### Screening crystals with the zinc-blende structure for a target maximum zone-centre phonon frequency without LO shift

Which of 8 crystals with the zinc-blende structure has a maximum zone-centre phonon frequency without LO shift of 310.66 cm⁻¹, within 20.00 cm⁻¹? The maximum zone-centre phonon frequency without LO shift is calculated with PBE in SIESTA 5.4.2, one candidate at a time.

Earlier calculations give the bulk modulus of each candidate:

```
candidate,bulk modulus (GPa)
ZnS,58
InAs,49
BP,160
GaN,154
BN,378
ScN,143
AlSb,49
AlN,188
```

For crystals with the zinc-blende structure, a higher bulk modulus has mostly gone with a higher maximum zone-centre phonon frequency without LO shift in earlier results. The choice is guided by that.

For BP, the first candidate, the maximum zone-centre phonon frequency without LO shift is 815.75 cm⁻¹. Too high. Turning to a lower bulk modulus, the next candidate is AlSb (49 GPa), which gives 308.46 cm⁻¹. The search ends here, after two runs: this crystal meets the target, 310.66 cm⁻¹.